**Tuning the maximum zone-centre vibration frequency of LiCuS (P4_2/mmc) by share of Cu replaced by Ag**

For LiCuS (P4_2/mmc), the share of Cu replaced by Ag is varied until the maximum zone-centre vibration frequency comes to 367 cm⁻¹ within 6 cm⁻¹. Method: r2SCAN, program: the unnamed code. Only the settings 0, 25, 50, 75 and 100 % are available for calculation.

The search begins at 75 %, which gives 386 cm⁻¹. Above target. To learn the direction, 25 % is tried next: 445 cm⁻¹.

By a straight line through the two latest results, the target lies at about 91 %. The run at 100 %, nearest to it, gives 368 cm⁻¹. This falls within the tolerance, so no further settings were tried.